Which of 13 crystals that contain fluorine had a density of 1.5 g/cm³, within 0.1 g/cm³? The density was calculated for one candidate at a time with PBE in Quantum ESPRESSO 7.5. Before the search, the mean atomic mass was on hand for all candidates:

| candidate | structure | mean atomic mass (u) |
|---|---|---|
| Cs2NaScF6 | P4/mmm | 45 |
| Cs2NaCrF6 | Fm-3m | 45 |
| PdPtF8 | C2 | 45 |
| Li2F | CdI2 type | 11 |
| KLi2AgF4 | I-4 | 30 |
| Cs4TaBiF12 | P-3m1 | 64 |
| PbClF | P4/nmm | 87 |
| KNaF2 | R-3m | 25 |
| RbBe2BO3F2 | R32 | 22 |
| MnFeF4 | Cmmm | 31 |
| BaLiGaF6 | P312 | 36 |
| LiBF4 | Cmcm | 16 |
| Sr3PbF8 | Cmmm | 52 |

The choice of candidates drew on a pattern seen earlier in crystals that contain fluorine: where the mean atomic mass was higher, the density was mostly higher as well. First came KLi2AgF4, and its density turned out to be 3.5 g/cm³. With the result too high, the next pick was Li2F, whose mean atomic mass was lower at 11 u. It gave 1.5 g/cm³. This was the crystal in question, since its value lay within the tolerance of the target.